# Search among crystals of four elements by minimum direct gap

A minimum direct gap of 5.34 eV, within 0.10 eV, is the target for a search among 8 crystals of four elements. Each candidate is calculated in turn with PBE0 in VASP 6.6.1. The geometries used here were obtained from an earlier relaxation with PBE.

Each candidate is listed below with its known mean atomic mass.

```
candidate   structure  mean atomic mass (u)
Ba3MgNb2O9      P-3m1                    51
Mg2HfTiO6        P4mm                    37
MgZnW2O8           P2                    49
LaSc2AlO6          R3                    35
Ba2TiPbO6       Fm-3m                    63
MgZn2CdTe4         Pm                    97
TaAlPb2O6      P4/mmm                    72
GaInAsP          Pmm2                    73
```

The choice is guided by earlier results for crystals of four elements, in which a higher mean atomic mass mostly came with a smaller minimum direct gap.

The first candidate is GaInAsP, with a calculated minimum direct gap of 1.54 eV.

With the result too low, Mg2HfTiO6 is calculated next, as its mean atomic mass of 37 u is lower. The value obtained is 5.46 eV.

A higher mean atomic mass is sought because the last value is too high. The candidate MgZnW2O8 (49 u) is taken and gives 5.34 eV.

This crystal is therefore the one sought, and the search ends after three runs.